### ZrTiPb2O6 (P4mm): strain along [110] under uniaxial stress required for a specified uniaxial stress

The uniaxial stress of ZrTiPb2O6 (P4mm) depends on the strain along [110] under uniaxial stress, and PBE runs in CP2K are used to find where it reaches 0.761 GPa, within 0.100 GPa. The workflow accepts -1, -0.5, +0.5 and +1 % as settings and no others.

The first run, at +1 %, gives 1.358 GPa. The current value is too high. Since more stretching needs more tensile stress, the next run uses +0.5 %, which gives 0.707 GPa. The result matches the target 0.761 GPa within the tolerance, so no further runs are needed.